**Selecting from crystals of space group P-6m2 by Young's modulus**

Using PET-OMat-S+D3(BJ) in UPET 0.3.1, we calculate the Young's modulus of 10 crystals of space group P-6m2 one at a time until one comes to 164 GPa, within 3 GPa. Earlier calculations give the following values of volume per atom for the candidates.

```json
[
  {"candidate": "WMo3S8", "volume per atom (Å³)": 17.520},
  {"candidate": "LaScO3", "volume per atom (Å³)": 18.561},
  {"candidate": "In2TeSe", "volume per atom (Å³)": 32.354},
  {"candidate": "WMoO4", "volume per atom (Å³)": 11.560},
  {"candidate": "Ga2TeSe", "volume per atom (Å³)": 27.195},
  {"candidate": "WMoTe2S2", "volume per atom (Å³)": 20.532},
  {"candidate": "InSe", "volume per atom (Å³)": 29.288},
  {"candidate": "CsZnAs", "volume per atom (Å³)": 30.456},
  {"candidate": "InTe", "volume per atom (Å³)": 35.209},
  {"candidate": "W2Te3Se", "volume per atom (Å³)": 23.213}
]
```

We choose with a rule drawn from earlier results for crystals of space group P-6m2: a larger volume per atom mostly means a lower Young's modulus.

The search begins with LaScO3, which gives 96 GPa. To bring the value up, we pick WMoO4, whose volume per atom of 11.560 Å³ is smaller. This yields 162 GPa. The search is therefore over: this crystal meets the requirement.